To find the biaxial strain in the (001) plane giving Ba2ScNbO6 (P4/mmm) an in-plane stress of -2.891 GPa (tolerance 0.600 GPa), a series of r2SCAN calculations was run in VASP. Runs are limited to -1.6, -0.8, +0.8 and +1.6 %.

The first run, at +1.6 %, gives 5.155 GPa.

So far the value is too high. It is known that more stretching needs more tensile stress. The next setting is therefore -0.8 %, which gives -2.938 GPa. The result is within the tolerance, so no further runs are needed. Total: two runs.